In this example, the question is which of 9 crystals that contain bromine has a minimum direct gap of 3.032 eV, within 0.060 eV. We calculate the minimum direct gap for one candidate at a time, using PBEsol+D3 in GPAW 26.7.0. One detail to keep in mind is that the crystal structures were relaxed with r2SCAN+D3(BJ) before these calculations were made.

The following table shows the mean atomic mass of each candidate, known in advance.

```
candidate               mean atomic mass (u)
Cd3Br4Cl2 (P-1)                        80.86
BiBrO (Pnma)                          101.63
BiBrO (P4/nmm)                        101.63
BiSBr (Pnma)                          106.98
ZnH10C10Br4N2 (P2_1/c)                 20.12
BiTeBr (Pnma)                         138.83
BrF3 (Cmc2_1)                          34.22
K2CdBr2F2 (P4/mmm)                     55.49
BiSeBr (Pnma)                         122.62
```

Here a trend helps: among crystals that contain bromine, a higher mean atomic mass mostly goes with a smaller minimum direct gap, according to earlier results. This guides which candidate to try next.

To start, we calculate K2CdBr2F2 and obtain 3.378 eV. That is too high, so next is a crystal with a higher mean atomic mass: Cd3Br4Cl2, at 80.86 u. It gives 2.997 eV. This crystal matches the target, which ends the search after two runs.